# Finding the biaxial strain in the (001) plane at which Sc7InN8 (P2/m) reaches a given density

The task is to determine at which biaxial strain in the (001) plane the density of Sc7InN8 (P2/m) comes to 5.16 g/cm³ within 0.02 g/cm³. Each run is a PET-OMat-S+D3(BJ) calculation in UPET 0.3.1. In this exercise the calculations can be carried out only at the settings -3, -1.5, 0, +1.5 and +3 %, so the answer must be chosen from among these values.

Our first run is made at -1.5 %, and it gives 5.04 g/cm³.

At this stage the value is too low. It is known that stretching a crystal usually lowers its density, and so the setting -3 % should bring the value closer to the target. The run gives 5.16 g/cm³. Since this is close enough to the target of 5.16 g/cm³, no further runs are needed.